**Searching crystals of three elements for a wanted band gap**

Among 12 crystals of three elements, we looked for one with a band gap of 1.019 eV, within 0.050 eV. The band gap was calculated with rev-vdW-DF2 in VASP, candidate by candidate. The geometries came from an earlier relaxation with r2SCAN+D3(BJ). For each candidate, the mean atomic mass was known in advance. The table gives it.

| candidate | mean atomic mass (u) |
|---|---|
| GeSn3S8 (P2/m) | 57.1 |
| HfSnS4 (P-3m1) | 70.9 |
| ReWS4 (P-6m2) | 83.0 |
| WSnS4 (P-6m2) | 71.8 |
| Sn3SeS5 (R3) | 66.2 |
| AlB3N4 (Imm2) | 14.4 |
| H5C9Cl (P-1) | 9.9 |
| Sn3Se5S (Cm) | 87.0 |
| In2TeSe (Cm) | 109.1 |
| Mo4Se7S (R3m) | 80.7 |
| Ga4SeS3 (Cm) | 56.8 |
| ReTeS (R3m) | 115.3 |

Earlier results for crystals of three elements showed a pattern. Those with a higher mean atomic mass mostly had a smaller band gap. This guided the choice.

First came WSnS4. Its band gap was 0.000 eV. The value fell short, so we moved to a lower mean atomic mass. AlB3N4, at 14.4 u, gave 2.388 eV. A linear estimate placed the target at a mean atomic mass of about 47.3 u. Among the remaining crystals, Ga4SeS3 was closest at 56.8 u. It came out at 1.285 eV. A straight line through the last two results put the target at a mean atomic mass of about 67.0 u. Of the crystals left, Sn3SeS5 came nearest, with 66.2 u. It gave 1.200 eV. That was too high. So a crystal with a higher mean atomic mass came next: HfSnS4, with 70.9 u. It gave 1.051 eV. That was within the tolerance, so this crystal was the one sought. No more crystals were tried.